I am looking for a crystal among 9 films that contain carbon whose work function is 3.8 eV, within 0.1 eV. Each candidate is calculated in turn with PBEsol in VASP.

Earlier calculations provide the mean nearest-neighbour distance for all candidates, listed here.

| candidate | crystal structure | film | mean nearest-neighbour distance (Å) |
|---|---|---|---|
| Nb2C(10-10) | – | 8 Å, Nb at the surface | 2.14 |
| CdSiCS(11-20) | P3m1 | 5.0 Å | 2.01 |
| VW2CN2(010) | Amm2 | 7.1 Å | 2.07 |
| TaMoC2(100) | Imm2 | 7.4 Å | 2.11 |
| SiC2(11-20) | P-3m1 | 8.7 Å | 1.61 |
| TaNbVC3(010) | Imm2 | 6.6 Å | 2.09 |
| SnGeSiC(11-20) | R3m | 5.6 Å | 2.05 |
| Si3GeC2(010) | Cc | 10.1 Å | 1.95 |
| HfTaC2(110) | P4/mmm | 11.3 Å | 2.19 |

Earlier results for films that contain carbon show that those with a larger mean nearest-neighbour distance mostly have a smaller work function. This guides the choice of the next candidate. The calculation for VW2CN2(010), the first candidate, gives 4.6 eV. That is too high, so the next candidate should have a larger mean nearest-neighbour distance: HfTaC2(110), with 2.19 Å. It gives 3.5 eV. A linear estimate from the last two results gives a mean nearest-neighbour distance of about 2.16 Å. The closest remaining candidate is Nb2C(10-10) (2.14 Å). Its result is 3.3 eV. The result for Nb2C(10-10) goes against the guide, so mean nearest-neighbour distance cannot be the only factor. The search continues from here. Since the value is too low, a smaller mean nearest-neighbour distance is needed. TaNbVC3(010) has 2.09 Å and gives 3.8 eV. That matches the target of 3.8 eV, and the search stops after four runs.